## Which strain along [010] under uniaxial stress brings TiSnTe4 (P2/m) to the target uniaxial stress?

This part looks for the strain along [010] under uniaxial stress that gives TiSnTe4 (P2/m) a uniaxial stress of -0.6 GPa, within 0.1 GPa. All runs use PBE+D3(BJ) in VASP. The workflow supports runs at -2, -1, +1 and +2 % and at no other settings.

Our first run is at +1 % and gives 0.6 GPa. So far the result is too high. We know that more stretching needs more tensile stress, and that points the search toward -2 %. The run with -2 % gave -1.1 GPa. From a straight line through the two latest points, the target should lie near -1.1 %. At -1 %, the nearest available setting, we get -0.6 GPa. This is close enough to the target of -0.6 GPa, and the search ends after three runs.